For B2AsN (P-4m2), the aim is an in-plane stress of −8.980 GPa, within 0.900 GPa, by adjusting the biaxial strain in the (001) plane. Each run is calculated with optB86b-vdW in VASP. Runs could be performed at -2, -1, +1 and +2 % and at no other settings.

At −1 %, the first run yields −4.436 GPa.

The result is too high, and because more stretching needs more tensile stress, the search moves to −2 %, where the value is −9.255 GPa. This lies within the tolerance, and the search ends after two runs.